Target: a mean nearest-neighbour distance of 3.09 Å, give or take 0.04 Å. Candidates: 11 crystals of space group Immm. Method: SevenNet-l3i5 in SevenNet 0.13.0, one crystal per run.

For each candidate we already have the mean atomic mass:

| candidate | mean atomic mass (u) |
|---|---|
| CdAg2 | 109.38 |
| GaSnF5 | 40.49 |
| NaO | 19.49 |
| GaSbTe3 | 114.86 |
| Hf3Ru2N5 | 80.76 |
| CrGe2Se3 | 72.36 |
| CuAg2PdSn2 | 103.85 |
| Al2CuAg2 | 66.65 |
| Al2GaN3 | 27.62 |
| Hf2SN2 | 83.41 |
| CsO | 74.45 |

Earlier results for crystals of space group Immm show that those with a higher mean atomic mass mostly have a larger mean nearest-neighbour distance. That guides the choice here.

The first crystal calculated is CsO. Result: 2.25 Å. Too low. So next a crystal with a higher mean atomic mass: GaSbTe3, whose mean atomic mass is 114.86 u. It gives 3.07 Å. This is the crystal that was sought, with a value matching 3.09 Å.